This part of the data set asks which of 14 crystals of three elements has a mean nearest-neighbour distance of 2.46 Å, within 0.04 Å. The mean nearest-neighbour distance is calculated for one candidate at a time with BEEF-vdW in VASP. Each candidate's mean atomic mass was available from the start and is listed below.

| candidate | structure | mean atomic mass (u) |
|---|---|---|
| Ni3PdB2 | Pm | 50.69 |
| Ga4SbP3 | P6_3mc | 61.70 |
| WSiC2 | P6_3mc | 58.99 |
| Cu3AsS4 | P-43m | 49.23 |
| Zr3Te2Se | Cmcm | 101.31 |
| TaVGe | P4/nmm | 101.51 |
| Y3GaO | Pm-3m | 70.49 |
| GaInAs2 | P3m1 | 83.60 |
| Al4CuIr | P4/mmm | 60.62 |
| Zr5CdPb3 | P6_3/mcm | 132.24 |
| SrNi2O3 | Cmmm | 42.17 |
| Ni2Pt2W | C2/m | 138.28 |
| As2SeO2 | I4/mmm | 52.16 |
| La2Si2O7 | C2/m | 40.54 |

Within crystals of three elements, previous results show a link between the two properties: a higher mean atomic mass mostly means a larger mean nearest-neighbour distance. The next candidate is chosen with this in mind. For the first candidate, SrNi2O3, the calculation gives 2.02 Å. That is below the target. The next candidate therefore has a higher mean atomic mass: Y3GaO, at 70.49 u, which gives 2.55 Å. A linear estimate from the last two results places the target near a mean atomic mass of 65.68 u. The closest remaining candidate is Ga4SbP3, at 61.70 u. It gives 2.43 Å. The search stops here, since this crystal is the one that was looked for.